The aim here is to find the pressure for which SiGe (P3m1) has a volume per atom of 21.478 Å³, to within 0.050 Å³. Calculations were carried out with UPET 0.3.1 at the PET-MAD-S 1.6 level. Runs are available at 0, 1, 2, 3 and 4 GPa and at no other settings.

At 3 GPa, the calculated value is 20.688 Å³.

Given that pressure lowers the volume per atom, and that the value found so far is too low, the search continues at 2 GPa. The result there is 20.922 Å³.

From the last two runs, a linear estimate puts the target at approximately -0.4 GPa. At 0 GPa, the closest available setting, the value is 21.445 Å³.

This meets the target within the tolerance, and the search is therefore complete.